Finding a suitable Young's modulus among crystals that contain scandium

The aim is to find, among 11 crystals that contain scandium, a crystal whose Young's modulus is 400.2 GPa to within 10.0 GPa. Candidates were calculated one after another using AM05 in SIESTA. Values of the volume per atom from earlier calculations are available for all candidates and are shown in the table.

| candidate | structure | volume per atom (Å³) |
|---|---|---|
| ScSb | P6_3/mmc | 30.827 |
| Sc2GaInO6 | R-3 | 12.299 |
| Ba2ScTaO6 | P4/mmm | 13.856 |
| ScAlN2 | P4/mmm | 9.967 |
| Sc2SeO2 | I4/mmm | 14.529 |
| ScN | P6_3/mmc | 13.236 |
| ScIn2Cu3O6 | C2/m | 13.552 |
| KMgScN2 | P-4m2 | 19.075 |
| ScN | rock salt | 11.197 |
| Rb2ScInSe4 | I-42m | 30.731 |
| YScCu2 | P4/mmm | 18.204 |

In earlier results for crystals that contain scandium, crystals with a larger volume per atom have mostly shown a lower Young's modulus. This observation is used to choose among the candidates. A first calculation on ScN (P6_3/mmc) yields 192.7 GPa. The value lies below the target. ScAlN2, whose volume per atom is smaller at 9.967 Å³, is therefore calculated next and gives 424.9 GPa. Linear estimate from the last two points: target at a volume per atom of about 10.315 Å³. Closest remaining candidate: ScN (rock salt), at 11.197 Å³. Result: 393.9 GPa. This crystal meets the target within the tolerance and is the one sought.